Question: at which biaxial strain in the (001) plane does the volume per atom of Ca2Cu6P5 (I4/mmm) reach 14.27 Å³, within 0.02 Å³? Calculations with PBEsol in VASP are used to find out. We can set up runs at -2.4, -1.6, -0.8 and 0 % and at no other setting.

At 0 % the result is 14.64 Å³. So far the value is too high. Known from physics: stretching a crystal usually gives it more volume. Next run uses −1.6 % and gives 14.39 Å³. Drawing a straight line through the two latest results points to roughly −2.37 %. At −2.4 %, the nearest setting, the value is 14.27 Å³. That is within the tolerance of the target, so the search stops here.